### Locating the strain along [110] under uniaxial stress at which Cs3Sb (Fm-3m) attains a given mean nearest-neighbour distance

We sought the strain along [110] under uniaxial stress at which the mean nearest-neighbour distance of Cs3Sb (Fm-3m) reaches 4.027 Å to within 0.002 Å, using PBE calculations in Quantum ESPRESSO. Runs are available at -3, -2, -1 and 0 % and at no other settings.

At 0 %, the initial run gave a value of 4.039 Å. It is known that stretching a crystal usually moves its atoms apart. With the current value too high, the search moved to -1 %, where the result was 4.027 Å. The result is within the tolerance, and no further runs were needed. In total the search took two runs.